To find which of 13 sheets that contain hafnium reaches an electron affinity of 4.94 eV within 0.06 eV, calculations with PBE in Quantum ESPRESSO 7.5 are made candidate by candidate. The table below summarises the band gap of the candidates, known from earlier calculations.

```
candidate      band gap (eV)
Zr2HfS6                 1.21
Hf3TeSe4S               0.53
ZrHfSeS5                0.97
HfNCl                   2.43
HfO2                    4.93
HfTeS                   0.17
HfSnS4                  0.36
Zr2Hf2TeSe3S4           0.35
Hf3TeSeS4               0.86
HfSn2S6                 1.04
HfPt2S6                 1.57
HfIN                    1.04
Hf2TiSe3S3              0.37
```

Among sheets that contain hafnium, a larger band gap has mostly gone with a smaller electron affinity in earlier results, and this guides the search.

1. The search starts with HfNCl, which gives 4.29 eV.
2. That is too low, so a crystal with a smaller band gap comes next: HfPt2S6, whose band gap is 1.57 eV. It gives 4.64 eV.
3. By a linear estimate from the last two results, the target corresponds to a band gap of about 0.83 eV. The closest remaining candidate, Hf3TeSeS4 at 0.86 eV, gives 4.90 eV.

Since this is within the tolerance of the target value, this crystal is the one that was looked for, found after three runs.